## Finding a crystal with a given shear modulus among crystals that contain vanadium

This search looks through 10 crystals that contain vanadium for a shear modulus of 165.5 GPa, within 3.0 GPa. I ran PET-MAD-S 1.6 calculations in UPET for one candidate after another. The table below gives the formation energy of each candidate, taken from earlier calculations.

| candidate | structure | formation energy (eV/atom) |
|---|---|---|
| Ti2NbVN4 | C2/m | −1.5851 |
| VMoC | I-4m2 | −0.2845 |
| TaVAl6 | P4/mmm | −0.3510 |
| Ti3VC2N2 | Cm | −1.4049 |
| Sc6VTe2 | P-62m | −0.6261 |
| V2Si3Ge | Amm2 | −0.2780 |
| VMo3N4 | P2/m | −0.6896 |
| Nb4VC2N3 | P-6m2 | −0.9695 |
| V4C3 | Cmmm | −0.6563 |
| ZrTi2VC4 | Pmmm | −0.8812 |

Among crystals that contain vanadium, earlier results indicate that a higher formation energy usually comes with a lower shear modulus. This tells me which candidate to try.

Starting candidate: VMoC, result 98.0 GPa.

The result is below the target. Next came Nb4VC2N3, with a lower formation energy of −0.9695 eV/atom, which gave 178.2 GPa.

From a straight line through the last two results, the target lies at a formation energy of about −0.8610 eV/atom. The run for ZrTi2VC4, the nearest remaining candidate at −0.8812 eV/atom, gave 166.1 GPa.

That matches the target of 165.5 GPa within the tolerance, so this is the crystal I was after.